At what strain along [110] under uniaxial stress does the isotopically pure lattice thermal conductivity at 300 K of BN (zinc blende) come to 1777.5 W/(m K), within 20.0 W/(m K)? The runs below, done with PBEsol in VASP 6.6.1, answer this. I should say that runs are possible at -2.4, -1.2, 0, +1.2 and +2.4 % and at nothing in between.

I started at −1.2 %, which gave 1958.7 W/(m K). That is too high, and from one run alone it isn't clear which way to go, so the second run was at −2.4 %. It gave 2006.3 W/(m K). The linear estimate from the two latest runs is about +3.4 %. At +2.4 %, the nearest setting available, the result was 1661.0 W/(m K). Going by a straight line through the last two points, the target should be reached near +0.8 %. The nearest available setting, +1.2 %, gave 1785.8 W/(m K). This result is close enough to 1777.5 W/(m K), so no further runs are needed. The search took four runs in total.

For reference, this is the full list of runs, in the same order as they were carried out.

<table>
<tr><th>strain (%)</th><th>lattice thermal conductivity at 300 K, single isotopes (W/(m K))</th></tr>
<tr><td>−1.2</td><td>1958.7</td></tr>
<tr><td>−2.4</td><td>2006.3</td></tr>
<tr><td>2.4</td><td>1661.0</td></tr>
<tr><td>1.2</td><td>1785.8</td></tr>
</table>